Which of the crystals of two elements has the wanted band gap?

The question here is which of 13 crystals of two elements reaches a band gap of 1.91 eV, give or take 0.30 eV. We calculated the band gap one candidate at a time, using PBEsol+D3(BJ) in VASP 6.6.1. The geometries were relaxed first, using r2SCAN+D3(BJ), and then kept fixed for these calculations.

To guide the search, the table shows the known mean atomic mass of each candidate.

```
candidate  structure  mean atomic mass (u)
In2Se3        Cmc2_1                    93
C5F4          P2_1/c                    15
C5Cl4         P2_1/c                    22
CF4             C2/c                    18
In2O3         Cmc2_1                    56
SiF4            C2/c                    21
Bi8Te9          R-3m                   166
GeF4            C2/c                    30
Bi8Se9          R-3m                   140
SnF4            C2/c                    39
C5Br4         P2_1/c                    42
In2S3         Cmc2_1                    65
H4C5          P2_1/c                     7
```

Among crystals of two elements, earlier results show that a smaller band gap is mostly found where the mean atomic mass is higher. This guided our choice.

The first candidate is H4C5, and its band gap comes out as 2.98 eV.

Since this is too high, the next candidate should have a higher mean atomic mass. We chose C5Cl4 (22 u) and got 2.12 eV.

Since this is within the tolerance of the target, we can stop here.